Searching crystals of space group Cm for a target formation energy

Among 10 crystals of space group Cm, we search for a formation energy of -0.7899 eV/atom, with a tolerance of 0.0300 eV/atom. The formation energy is calculated for one candidate after another, with PBEsol in Quantum ESPRESSO 7.5.

The following table lists the mean atomic mass of the candidates, which is already known.

| candidate | mean atomic mass (u) |
|---|---|
| TaW2SiGe5 | 104.4 |
| Ga3InSbAs3 | 83.8 |
| ZrTiN2O | 36.6 |
| Ga2B3N5 | 24.2 |
| ZrCrCN | 42.3 |
| Al6AsP5 | 32.6 |
| ZnAlRe2Mo2 | 109.4 |
| Ge3Pb | 106.3 |
| FeCo2Pd3 | 82.2 |
| TlGeI2Br | 122.1 |

The choice was guided by earlier results for crystals of space group Cm. In that group, those with a higher mean atomic mass mostly have a higher formation energy.

1. For Al6AsP5, the first candidate, we get -0.5521 eV/atom.
2. Since the result is too high, we look for a lower mean atomic mass. Ga2B3N5 has 24.2 u. Its result is -0.8002 eV/atom.

That matches the target of -0.7899 eV/atom within the tolerance. The search ends with this crystal.